This section searches 12 crystals that contain platinum for a longitudinal speed of sound of 5.65 km/s within 0.05 km/s, calculating one candidate at a time with MACE-MPA-0 in MACE. The mean atomic mass of each candidate is already known and is listed in the following table.

```
candidate    structure  mean atomic mass (u)
PtRu3Si3Ge          Pm                 81.90
Cu2AgPt             P2                107.51
Ni2PtSi6        I4/mmm                 53.44
FeCoNi4Pt6      I4/mmm                126.67
Zr2Pt2SiGe3       Pmm2                102.32
MnFeNi4Pt2        C2/m                 91.96
FeCo3Ni3Pt       P-4m2                 75.48
FePt2Mo           Pmmm                135.49
Mn5Co3NiPt        P4mm                 70.53
FeNi3Pt4         P-4m2                126.53
Al2CoPt           P2_1                 76.99
PtIr7SiGe7          Cm                129.82
```

The selection relies on a trend found earlier for crystals that contain platinum: a higher mean atomic mass mostly accompanies a lower longitudinal speed of sound. The first calculation, for FeCoNi4Pt6, yields a longitudinal speed of sound of 4.60 km/s. Since the value is too low, the search moves to a lower mean atomic mass and takes FeCo3Ni3Pt (75.48 u), which yields 5.62 km/s. This crystal is therefore the one sought, and the search ends.